Using PBEsol in the unnamed plane-wave code, we look for the share of O replaced by N at which YNbO4 (C2/c) reaches a lattice parameter c of 5.018 Å, allowing 0.002 Å either way. Only a fixed set of settings is available for runs, namely 0, 3.12, 6.25 and 12.5 %.

Starting at 0 %, we get 5.057 Å.

With the first run at one end of the range and its value too high, the remaining choices all lie on one side. Running 3.12 % gives 5.039 Å.

The last two runs, joined by a straight line, point to about 6.8 %. So we take 6.25 %, the closest available setting, which gives 5.022 Å.

That moved in the right direction, just not far enough. The next run is at 12.5 %, with a result of 5.018 Å.

That lands within the tolerance, so we are done after four runs.